**Crystals of two elements screened for a wanted density**

We searched 9 crystals of two elements for one with a density of 10.8 g/cm³, within 0.5 g/cm³. Each candidate was calculated in turn with PBEsol+D3 in Quantum ESPRESSO. Below, the candidates are listed with their known mean atomic mass.

```
candidate           mean atomic mass (u)
TiAl3 (I4/mmm)                      32.2
TiPd (P4/mmm)                       77.1
FeO (rock salt)                     35.9
AgAu (WC type)                     152.4
MgS (rock salt)                     28.2
MnNi3 (Cu3Au type)                  57.8
MnPt3 (Cu3Au type)                 160.0
PbO (P4/nmm)                       111.6
TiAs (NiAs type)                    61.4
```

We guided the choice by a trend seen in earlier results for crystals of two elements. Those with a higher mean atomic mass mostly show a higher density.

The first candidate is MnPt3. Its density is 18.7 g/cm³. The value is too high. The next candidate, TiPd, has a lower mean atomic mass of 77.1 u and gives 8.7 g/cm³. The value is too low. The next candidate, PbO, has a higher mean atomic mass of 111.6 u and gives 9.7 g/cm³. The linear estimate for the mean atomic mass is 149.6 u. Among those left, AgAu is closest, at 152.4 u. Its value is 15.4 g/cm³. The search ended without a match. From the results so far and the search rule, the wanted crystal should have a mean atomic mass between 111.6 u and 152.4 u. None of the untried candidates lies in this range. The closest result was that of PbO, with 9.7 g/cm³.